The target is a minimum direct gap of 1.891 eV for Al3GaIn2P6 (P-4m2), with a tolerance of 0.010 eV. The setting varied is biaxial strain in the (110) plane, and each point is calculated with r2SCAN in the unnamed plane-wave code. No settings other than -3, -2, -1 and 0 % can be run.

Starting from 0 % gives 1.964 eV. Since the first run, at the extreme setting, came out too high, the search can only move in one direction. -2 % comes next and gives 1.800 eV. A straight line through the two latest results crosses the target at roughly -0.9 %. With -1 % as the nearest available setting, the run gives 1.888 eV. That matches the target of 1.891 eV within the tolerance, and the search stops here.